The target is a Debye temperature of 416.61 K, within 9.00 K. The candidates are 12 crystals that contain phosphorus. One candidate at a time is calculated with PBE in VASP. For each candidate, the mean atomic mass is known in advance:

| candidate | mean atomic mass (u) |
|---|---|
| Al4SbAs2P (Pmm2) | 51 |
| HfZnP2 (R3m) | 76 |
| SrGa2P2 (P6_3/mmc) | 58 |
| Ga3As2P (P3m1) | 65 |
| Al2Ga2Sb2AsP (Pm) | 68 |
| Al2Ga3InP3N3 (P31m) | 43 |
| Al3Ga2InP6 (P31m) | 43 |
| Al2InP3 (P3m1) | 44 |
| K2Ca2AsP (P4mm) | 44 |
| GaCuPCl (R3m) | 50 |
| SrCdPCl (Pmm2) | 67 |
| Al2GaAs2P (I-4m2) | 51 |

This search draws on earlier results for crystals that contain phosphorus. In those, the Debye temperature was mostly lower when the mean atomic mass was higher. The next candidate is chosen accordingly.

1. The first candidate is GaCuPCl. Its Debye temperature comes out as 321.59 K.
2. This is below the target. The next candidate should have a lower mean atomic mass. The choice is Al2Ga3InP3N3 (43 u), which gives 462.71 K.
3. The value is too high. The search moves to a higher mean atomic mass. For Al2InP3, with 44 u, the result is 417.30 K.

This crystal meets the target of 416.61 K. The search ends here.